We look among 12 crystals of four elements for a band gap of 3.45 eV, within 0.20 eV. The band gap is computed for a single candidate at a time, using PBE+D3(BJ) in CP2K 2026.2. The atom positions and cell shapes come from an earlier relaxation with PBEsol. The mean atomic mass of every candidate is already known. The table lists it.

```
candidate	structure	mean atomic mass (u)
K3NaTe2O6	P-3	41
MgPb2SeS2	Imm2	97
Cs2LiGaI6	P4/mmm	110
GaB3SbAs3	R3m	56
Zn3TeSeS	P3m1	72
Mg3CdH2F6	C2/m	25
Cs2AuSbI6	P4/mmm	135
K3NaS2O8	P-3m1	24
KLiSb2F12	R-3m	32
Mg4SiSnO8	I-4	27
Zn7CdTe2S6	P3m1	64
Li2Cd2PN	R3m	47
```

The choice follows a trend seen in earlier results for crystals of four elements. In these crystals, the band gap mostly falls as the mean atomic mass rises. A higher mean atomic mass usually means a smaller band gap. First up is Li2Cd2PN, with a band gap of 0.00 eV. To bring the value up, we need a lower mean atomic mass. K3NaS2O8 has 24 u and gives 5.59 eV. Draw a straight line through the last two points. It reaches the target at a mean atomic mass of roughly 33 u. KLiSb2F12, at 32 u, is the closest match left. It gives 5.08 eV. To bring the value down, we need a higher mean atomic mass. K3NaTe2O6 has 41 u and gives 3.49 eV. This is the crystal the search was looking for.